Screening point defects in crystals that contain aluminium for a given substitution energy

Among 13 point defects in crystals that contain aluminium, a crystal is sought whose substitution energy is 2.12 eV ± 0.10 eV. Candidates are calculated one by one with PBEsol in the unnamed code.

The table lists the distance to the site's neighbours of each candidate as obtained in earlier calculations.

```
candidate  crystal structure                      defect  mean distance to neighbours (Å)
InAlN2                    Cm   P-doped, cell of 32 atoms                             2.32
Al2Au           antifluorite  Cu-doped, cell of 48 atoms                             2.50
Al3Ni2                 P-3m1  Co-doped, cell of 45 atoms                             2.51
AlPO4                    I-4  Ga-doped, cell of 30 atoms                             1.82
Al2CoAg               P4/mmm  Sn-doped, cell of 32 atoms                             2.57
Al3GaO6                   Cm   N-doped, cell of 30 atoms                             1.91
NbAl2Ni                I-4m2  Ga-doped, cell of 36 atoms                             2.73
Al2In5P7                 R3m  Ga-doped, cell of 42 atoms                             2.42
Nb2AlC              P6_3/mmc  Cd-doped, cell of 32 atoms                             3.01
TiAlCu2              Heusler  Zn-doped, cell of 32 atoms                             2.58
MnAlGe                P4/nmm  Ni-doped, cell of 24 atoms                             2.57
YScAlInO6                 R3  Si-doped, cell of 40 atoms                             1.83
AlPt                   P2_13  Fe-doped, cell of 32 atoms                             2.57
```

Rule from earlier results, limited to point defects in crystals that contain aluminium: a larger distance to the site's neighbours mostly goes with a lower substitution energy. This rule guides the choice.

The first candidate is Fe-doped AlPt, with a substitution energy of 1.99 eV. The value is below the target, which calls for a smaller distance to the site's neighbours. Co-doped Al3Ni2, at 2.51 Å, gives 0.29 eV. The result for Co-doped Al3Ni2 does not follow the rule of thumb and moves away from the target. The distance to the site's neighbours alone does not govern the outcome. The search continues. Since the value lies below the target, N-doped Al3GaO6 is chosen for its smaller distance to the site's neighbours of 1.91 Å. It yields 5.04 eV. A straight line through the last two results puts the target at a distance to the site's neighbours of about 2.28 Å. Of the crystals left, P-doped InAlN2 comes nearest, with 2.32 Å, and gives 2.10 eV. The tolerance is met, and this crystal is the one looked for. The search took four runs.